# Choosing among crystals that contain magnesium by volume per atom

This example searches among 12 crystals that contain magnesium. The goal is a volume per atom of 22.4 Å³, within 0.6 Å³. Each run calculates one candidate with PBEsol+D3(BJ)-ATM in the unnamed plane-wave code. The mean atomic mass of each candidate is already known. It is listed below.

| candidate | structure | mean atomic mass (u) |
|---|---|---|
| MgCl2 | rutile | 31.7 |
| Mg2AlTl | F-43m | 70.0 |
| NaMgP | P4/nmm | 26.1 |
| CaMg2Bi2 | P-3m1 | 101.3 |
| MgF2 | rutile | 20.8 |
| MgH2 | rutile | 8.8 |
| Mg4TeSe3 | Pm-3m | 57.7 |
| MgBr2 | rutile | 61.4 |
| NaMgAs | P4/nmm | 40.7 |
| MgS | rock salt | 28.2 |
| MgSiAs2 | I-42d | 50.6 |
| CaMg2Sb2 | P-3m1 | 66.4 |

Among crystals that contain magnesium, a higher mean atomic mass mostly goes with a larger volume per atom. This is known from earlier results, and it guides our choice.

For CaMg2Sb2, the first candidate, we get 26.6 Å³. The value is above the target. The next candidate should have a lower mean atomic mass. We take MgSiAs2, whose mean atomic mass is 50.6 u. The result is 22.7 Å³. The search ends here, since this crystal is the one we looked for.